The mean nearest-neighbour distance of Si (Ia-3) as a function of share of Si replaced by Ge

We search for the share of Si replaced by Ge that brings the mean nearest-neighbour distance of Si (Ia-3) to 2.48 Å within 0.01 Å, using SevenNet-l3i5 in SevenNet. Runs are available at 0, 12.5, 50, 87.5 and 100 % and at no other setting.

We start at 87.5 % and obtain 2.44 Å.

Since the value falls short of the target and one run gives no direction, we add a run at 50 %. It returns 2.39 Å.

The last step goes the wrong way, so we try 100 %, on the other side. It gives 2.48 Å.

With this the search reaches 2.48 Å within the tolerance and stops.